The formation energy of Ca3AsBr3 (Pm-3m) should reach -2.155 eV/atom, within 0.003 eV/atom. The share of Ca replaced by Sr needed for this is found from r2SCAN calculations in GPAW 26.7.0. Calculations are available only at the following settings: 0, 33.3, 66.7 and 100 %.

Starting at 100 %, the value comes out as -2.196 eV/atom. A value that is too low at an extreme setting leaves one direction open. The search moves to 33.3 %, which gives -2.132 eV/atom. By a linear estimate, the target lies at about 57 %. The next run uses the nearest available setting, 66.7 %, and gives -2.157 eV/atom. With -2.157 eV/atom at 66.7 %, the target of -2.155 eV/atom is met after three runs.